Target band gap in crystals that contain nitrogen

The question is which of 8 crystals that contain nitrogen has a band gap of 1.7 eV, within 0.1 eV. The band gap is calculated with SCAN in VASP 6.6.1, one candidate after the other. The crystal structures were relaxed with PBE before these calculations. Candidates and their known mean atomic mass:

| candidate | structure | mean atomic mass (u) |
|---|---|---|
| HfSi4GeN8 | I-4 | 33.97 |
| ScAlN2 | P3m1 | 24.99 |
| YAl3P2N2 | Cm | 32.48 |
| HfMo3N4 | P2/m | 65.30 |
| KAuC2N2 | R-3 | 48.02 |
| Ga3In3As2N4 | P3m1 | 63.29 |
| AlIn5AsPN4 | Cm | 63.58 |
| ScAl3In2N6 | Cm | 36.63 |

Among crystals that contain nitrogen, a higher mean atomic mass mostly goes with a smaller band gap. Earlier results show this, and the search uses it.

We start with ScAlN2. It gives 3.6 eV.

This is too high. So a crystal with a higher mean atomic mass is next: KAuC2N2, with 48.02 u. It gives 3.1 eV.

Above the target, so we move to a higher mean atomic mass. AlIn5AsPN4 has 63.58 u and gives 0.0 eV.

This is too low. So a crystal with a lower mean atomic mass is next: Ga3In3As2N4, with 63.29 u. It gives 0.0 eV.

No crystal was found. The mean atomic mass of the wanted crystal is expected to lie between 48.02 u and 63.29 u, given the results and the rule that guided the search. None of the remaining candidates falls there. The nearest value came from KAuC2N2: 3.1 eV. The search used four runs in total.